At which biaxial strain in the (001) plane does the volume per atom of TaWMo2P4 (Pmm2) reach 15.035 Å³, within 0.030 Å³? Calculations with PBE in VASP are used to answer this question. Calculations are available only at the following settings: -1.6, -0.8, 0, +0.8 and +1.6 %.

Starting at 0 % gives a value of 14.915 Å³.

It is well established that stretching a crystal usually gives it more volume. As the current result was too low, the setting +1.6 % was the sensible next choice, and it returned 15.198 Å³.

A straight line through the last two runs reaches the target at about +0.68 %. The nearest available setting is +0.8 %, which gives 15.055 Å³.

That is close enough to the target of 15.035 Å³, so the search stops after three runs.